## A search over the pressure for a target density in Nb2C (CdI2 type)

For Nb2C (CdI2 type), the task is to find the pressure at which the density comes to 7.94 g/cm³, give or take 0.02 g/cm³. The runs were done with r2SCAN in the unnamed code. Keep in mind that we can only run the calculations at 0, 3, 6 and 12 GPa, so the answer has to be one of those settings.

Starting at 0 GPa, the value is 7.76 g/cm³. The current result is too low, and pressure raises the density. Putting those two together, the next setting to try was 3 GPa. It gave 7.85 g/cm³.

If the value changed linearly, the target would be reached near 6.0 GPa. So the next run is at 6 GPa, the nearest setting available, giving 7.95 g/cm³. That is within the tolerance, so the search stops here.